Finding the biaxial strain in the (11-20) plane that gives ZnTe (P6_422) a chosen volume per atom

We want to find the biaxial strain in the (11-20) plane at which the volume per atom of ZnTe (P6_422) comes to 24.46 Å³, to within 0.07 Å³, and use PBEsol calculations in the unnamed plane-wave code for this purpose. The calculations can only be run at the following settings: -2.4, -1.2, 0, +1.2 and +2.4 %.

A first calculation at 0 % yields 25.11 Å³.

As stretching a crystal usually gives it more volume, and the present value is too high, the search moves towards -2.4 %. With this setting we obtain 24.43 Å³.

This is within the tolerance of the target, so the search ends here.

Between the runs, an interpolation places the exact value of 24.46 Å³ at about -2.29 %.